Change in volume per atom of Ru (hcp) as a function of pressure

Question: at which pressure does the change in volume per atom of Ru (hcp) reach −3.21 %, within 0.10 %? Answered by calculations with GFN1-xTB in tblite 0.8.0. Restriction: the setting is limited to 2.5, 5, 7.5 and 10 GPa.

At 10 GPa, the first run gives −4.04 %. Since the first run already sat at an end of the range and came out too low, every remaining candidate lies on one side of it. Next: 7.5 GPa. Result: −3.14 %.

The result lies within the tolerance around the target −3.21 %. The search stops after two runs. Exact value −3.21 %: at about 7.69 GPa, by interpolation between runs.